Screening crystals of space group I4mm for a given longitudinal speed of sound

This section looks for a longitudinal speed of sound of 4.92 km/s, within 0.10 km/s, among 14 crystals of space group I4mm. We compute the longitudinal speed of sound of each candidate separately, with SevenNet-0 in SevenNet. The following table lists the mean nearest-neighbour distance of the candidates. All values come from earlier calculations.

| candidate | mean nearest-neighbour distance (Å) |
|---|---|
| La4Sn3PbO4 | 2.6251 |
| SrTi2PbO6 | 2.0275 |
| NiCuRh | 2.5346 |
| Ti4V4Mn4Fe3Co | 2.4870 |
| YScInN3 | 2.2959 |
| Th4Se3SO4 | 2.6387 |
| BaSrIrO4 | 2.1927 |
| ZrTiMoN3 | 2.1293 |
| BaIn2AuGe | 2.9114 |
| CaLaAlO4 | 2.0644 |
| La4BiSb | 3.3250 |
| ScIrSi3 | 2.4634 |
| TiTaMo | 2.7706 |
| WSiGe | 2.6593 |

Earlier work on crystals of space group I4mm shows a trend. A larger mean nearest-neighbour distance mostly comes with a lower longitudinal speed of sound. The next candidate is chosen with this in mind.

We start with YScInN3. The calculated longitudinal speed of sound is 6.80 km/s.

The value exceeds the target. A larger mean nearest-neighbour distance is called for. TiTaMo has 2.7706 Å and gives 4.67 km/s.

A straight line through the last two results puts the target at a mean nearest-neighbour distance of about 2.7149 Å. Of the crystals left, WSiGe comes nearest, with 2.6593 Å. It gives 4.86 km/s.

This is the crystal that was looked for. The search took three runs.